This section determines the pressure that brings the lattice parameter a of WMo2N3 (P6_3/mmc) to 2.8172 Å, to within 0.0010 Å, using PBEsol as implemented in Quantum ESPRESSO. Calculations are available only at the settings 0, 2.5, 5 and 7.5 GPa.

A first calculation at 0 GPa gives a value of 2.8301 Å. The value so far is too high. Since pressure usually shortens the lattice parameters, the next run used 5 GPa, which gave 2.8169 Å. This meets the target of 2.8172 Å within the tolerance, and the search concludes after two runs. Between the runs, an interpolated estimate gives about 4.89 GPa as the setting for exactly 2.8172 Å.